### Searching crystals that contain aluminium for a target Fermi velocity

In this example we search 13 crystals that contain aluminium for a Fermi velocity of 4.095 ×10⁵ m/s, allowing 0.200 ×10⁵ m/s, and we calculate the Fermi velocity of one candidate at a time with WC in Quantum ESPRESSO. All crystal structures had first been relaxed with PBEsol, and the calculations were then carried out on those structures. To steer the search we use the mean atomic mass, which is already known for every candidate, as shown in the table below.

| candidate | mean atomic mass (u) |
|---|---|
| Al2NiRh (P4/mmm) | 54 |
| Al3Co (P4/mmm) | 35 |
| Al2CoIr (P4/mmm) | 76 |
| Al3Rh (Cu3Au type) | 46 |
| AlCu (Pmmn) | 45 |
| AlCuPtRh (F-43m) | 97 |
| AlWAsC (P3m1) | 74 |
| TaAlCoRu (P4mm) | 92 |
| AlWCN (P3m1) | 59 |
| AlWCO (P3m1) | 60 |
| TaAlNiRu (P4mm) | 92 |
| Al2Ni (I4/mmm) | 38 |
| AlWPC (P3m1) | 63 |

Within crystals that contain aluminium, earlier results show that a lower Fermi velocity is mostly found together with a higher mean atomic mass, and we let this guide the choice.

Our first choice is AlWCO, for which we obtain 3.288 ×10⁵ m/s. Since the value is too low, the search turns to a lower mean atomic mass, choosing Al2NiRh (54 u). It gives 4.672 ×10⁵ m/s. The straight line through the two most recent results reaches the target at a mean atomic mass of about 57 u. Choosing the nearest remaining crystal, AlWCN with 59 u, we find 4.028 ×10⁵ m/s. With this result inside the tolerance, we have found the crystal we were looking for.